**Determination of the share of Si replaced by Ga at which Si2N2O (Cmc2_1) attains a target distance to the site's neighbours**

For Si2N2O (Cmc2_1), the share of Si replaced by Ga giving a distance to the site's neighbours of 1.705 Å, with a tolerance of 0.009 Å, was searched for. The calculations were carried out at the PBEsol level using VASP. Runs are available at 0, 8.33, 12.5 and 25 % only.

The first run, at 8.33 %, gave 1.867 Å. The first value lies above the target. To establish which way to proceed, a second run was carried out at 12.5 %. The result was 1.868 Å. The value moved away from the target with the last step. A run at 0 %, on the opposite side, gave 1.706 Å. The target of 1.705 Å is thus met within the tolerance, and the search is ended after three runs.